At which strain along [11-20] under uniaxial stress does the band gap of BN (P6_3/mmc) reach 3.383 eV, within 0.006 eV? This is answered with PBE calculations in GPAW. Relaxation of the structures had been done with rev-vdW-DF2 in advance. Calculations can be carried out only at the following settings: 0, +0.8, +1.6 and +2.4 %.

The first run, at 0 %, gives 3.425 eV. With the first run at the end of the available range and its result too high, all remaining candidates lie on one side. +0.8 % is tried next and gives 3.399 eV. From a linear estimate through the last two runs, the target lies near +1.29 %. The run at +1.6 %, the closest available, gives 3.371 eV. Since +0.8 % and +1.6 % are adjacent settings whose results enclose the target of 3.383 eV, no further setting can be tried, and neither result is within the tolerance. The closest value is 3.371 eV, from +1.6 %. By linear interpolation, the target would be reached at about +1.26 %.

Listed in the following table are all runs, in the order they were made.

| strain (%) | band gap (eV) |
|---|---|
| 0 | 3.425 |
| 0.8 | 3.399 |
| 1.6 | 3.371 |